Work function among films with (100) faces that contain silicon

Among 13 films with (100) faces that contain silicon, a crystal with a work function within 0.04 eV of 4.47 eV is sought. Each candidate is calculated in turn with PBEsol, using VASP 6.6.1. The mean nearest-neighbour distance of each candidate, known from earlier calculations, is listed below.

```
candidate,crystal structure,film,mean nearest-neighbour distance (Å)
ZrCo2Si2(100),I4/mmm,5.6 Å,2.32
ZrTiSi2(100),Pmn2_1,5.6 Å,2.49
Si2Ge2SnC(100),Imm2,5.6 Å,2.10
TaMoSi2Ge2(100),–,"8 Å, Ge at the surface",2.58
CoRuSi2(100),P2_1,9.1 Å,2.30
Ti2Pt6Si3Ge(100),–,"7 Å, Ti at the surface",2.46
Ni4SiGe(100),Pmn2_1,7.5 Å,2.34
LaMnRuSi2(100),I-4m2,8.1 Å,2.50
Ti2SiGe3(100),C2,4.3 Å,2.55
Mn2NiSi(100),I-4m2,3.6 Å,2.34
PdPtSi(100),I-4m2,8.1 Å,2.41
SrSi2(100),I4_1/amd,4.4 Å,2.56
ThPd2Si2(100),I4/mmm,8.4 Å,2.54
```

Since earlier results for films with (100) faces that contain silicon mostly pair a larger mean nearest-neighbour distance with a smaller work function, the candidates are chosen accordingly.

A first calculation for SrSi2(100) gives 2.91 eV.

Being below the target, this calls for a smaller mean nearest-neighbour distance. Si2Ge2SnC(100), at 2.10 Å, gives 4.80 eV.

Being above the target, this calls for a larger mean nearest-neighbour distance. CoRuSi2(100), at 2.30 Å, gives 4.48 eV.

This crystal satisfies the tolerance and is the one looked for, and the search concludes after three runs.